The aim is to find the strain along [010] under uniaxial stress giving Ge4Se3S (Pm) an effective hole mass of 0.99 mₑ, accurate to 0.01 mₑ. Each run is an mBJ calculation in VASP 6.6.1. The crystal structures were relaxed beforehand with r2SCAN+rVV10. We can run calculations at -2, -1, 0 and +1 % and at no other settings.

Starting at +1 %, the result is 1.26 mₑ. The first setting tried sits at the edge of the range, and the result was too high. Only settings on one side are left to try. −1 % comes next and yields 1.06 mₑ. Drawing a straight line through the last two results puts the target at roughly −1.7 %. We therefore run at −2 %, the closest setting available, and get 0.99 mₑ. This meets the target of 0.99 mₑ within the tolerance, so no further runs are needed.